## Matching a desired effective hole mass within a set of crystals that contain tin

We wish to identify which of 13 crystals that contain tin comes within 0.060 mₑ of an effective hole mass of 1.244 mₑ. Each candidate is calculated separately in VASP 6.6.1 with PBEsol. We start from earlier calculations, which provide the minimum direct gap of each candidate. The following table summarizes them.

\begin{tabular}{lr}
\hline
candidate & minimum direct gap (eV) \\
\hline
Zn2GeSnN4 (Pc) & 0.78 \\
ZrHf2SnO8 (I-42m) & 3.77 \\
Hf3SnO8 (P4/mmm) & 1.83 \\
Hf2SnPb3O9 (P4/mmm) & 2.46 \\
HfSnO3 (I4/m) & 1.47 \\
Si6Ge7Sn (R3) & 1.18 \\
ZnBeGeSnP4 (I-4) & 1.14 \\
Na2ZnSnO4 (C222\_1) & 1.70 \\
ZrSn3O6 (P4/mmm) & 1.72 \\
SnCO4 (C2) & 1.85 \\
Cs2SnPbBr6 (P4/m) & 0.96 \\
BaSnPCl (R3m) & 1.12 \\
Ca2SnO4 (I4/mmm) & 3.34 \\
\hline
\end{tabular}

To choose among the candidates, we can draw on earlier results for crystals that contain tin. In these, crystals with a larger minimum direct gap mostly have a larger effective hole mass.

A first calculation is made for BaSnPCl. The result is 0.862 mₑ.

Because this is too low, the next run is for Na2ZnSnO4, a crystal with a larger minimum direct gap (1.70 eV). It yields 1.265 mₑ.

Its value matches the target of 1.244 mₑ within the tolerance, so this crystal is the one we sought.